The strain normal to the plane of Ti3WC4 (R-3m) should come to 1.30 %, within 0.20 %. I search over the biaxial strain in the (0001) plane, with GFN1-xTB in tblite 0.8.0. I can only run the calculation at -2, -1, +1 and +2 %.

The first run, at -1 %, gives 0.88 %.

Current result: too low. Because a crystal that is stretched in a plane usually gets thinner across it, the next setting is -2 %. It gives 1.79 %.

No setting meets the tolerance. The target lies between the results of -2 % and -1 %, but neither is close enough. The closer one is -1 %, with 0.88 %. A straight line between the two results reaches 1.30 % at about -1.5 %.